### Pressure needed for a chosen band gap in H2C9S2I2N2 (P-1)

This search finds the pressure for which the band gap of H2C9S2I2N2 (P-1) equals 1.233 eV within 0.020 eV. Calculations: LDA, CP2K. Before the calculations, the structures were relaxed with r2SCAN+rVV10. Calculations exist for 0, 2, 4 and 6 GPa and for no other settings.

At 4 GPa, the first run gives 1.123 eV. This is too low. One run does not show which way to go, so we try 0 GPa. It gives 1.350 eV. A straight line through the last two points gives about 2.1 GPa. The nearest available setting is 2 GPa. It yields 1.228 eV. That is close enough to 1.233 eV. The search stops after three runs.